Which of 9 crystals that contain carbon comes to a bulk modulus of 279.7 GPa, within 8.0 GPa? Calculations with PET-MAD-S 1.6 in UPET 0.3.1, made one candidate at a time, answer this.

The table below lists the formation energy of each candidate, taken from earlier calculations.

| candidate | structure | formation energy (eV/atom) |
|---|---|---|
| SiGe6Sn4C | Cm | 0.25 |
| ZrVCN | P4/mmm | −1.00 |
| Tl2CS | R-3m | 0.84 |
| Si8Ge7C | Pm | 0.13 |
| Ta2W2C3N | Fmm2 | −0.53 |
| Ta2NbW2C5 | R-3m | −0.34 |
| ScVC2 | R-3m | −0.64 |
| ZrHfSi2C4 | Cm | −0.19 |
| BeGeTeC | I2_12_12_1 | 0.38 |

Earlier results for crystals that contain carbon show that those with a higher formation energy mostly have a lower bulk modulus, and I used this to guide the choice.

A first calculation for Tl2CS gave 82.6 GPa.

As the result was below the target, the next candidate needed a lower formation energy. Ta2NbW2C5, with −0.34 eV/atom, gave 279.5 GPa.

With this result inside the tolerance, this crystal is the one sought, found after two runs.